We sought the biaxial strain in the (001) plane at which the mean nearest-neighbour distance of Al4As3P (Pmm2) reaches 2.418 Å, within 0.001 Å, using SevenNet-l3i5 calculations in SevenNet. Within this study, runs can be made at -2.4, -1.6, -0.8 and 0 % and at no other setting.

A first calculation at 0 % results in 2.429 Å. At this stage the result was too high. It is known that stretching a crystal usually moves its atoms apart, so -0.8 % was chosen next, giving 2.423 Å.

At -1.6 %, the setting closest to the linear estimate of -1.47 %, the result is 2.418 Å. This lies within the tolerance, and the search for 2.418 Å ended after three runs.